# Screening crystals of space group R3m that contain oxygen for a target density

Among 11 crystals of space group R3m that contain oxygen, one with a density of 9.47 g/cm³, within 0.10 g/cm³, is sought. Calculations with PET-OMat-S+D3(BJ) in UPET are run one candidate at a time.

The candidates and their known mean atomic masses are listed below.

| candidate | mean atomic mass (u) |
|---|---|
| Y2O3 | 45.16 |
| In2O3 | 55.53 |
| BaTi2PbO6 | 53.63 |
| Zn3GaInO6 | 43.33 |
| BaTiO3 | 46.64 |
| Ga2O3 | 37.49 |
| GaInCdO4 | 51.56 |
| SrTiO3 | 36.70 |
| TaVMo2O11 | 39.99 |
| Lu2O3 | 79.59 |
| Al2O3 | 20.39 |

Among crystals of space group R3m that contain oxygen, a higher mean atomic mass mostly goes with a higher density. This follows from earlier results and guides the search.

1. First, Ga2O3 is calculated. The result is 5.93 g/cm³.
2. Since the value is too low, we move to a higher mean atomic mass. The candidate is Lu2O3 (79.59 u), which gives 9.47 g/cm³.

With 9.47 g/cm³, Lu2O3 meets the target. In total, two runs were made.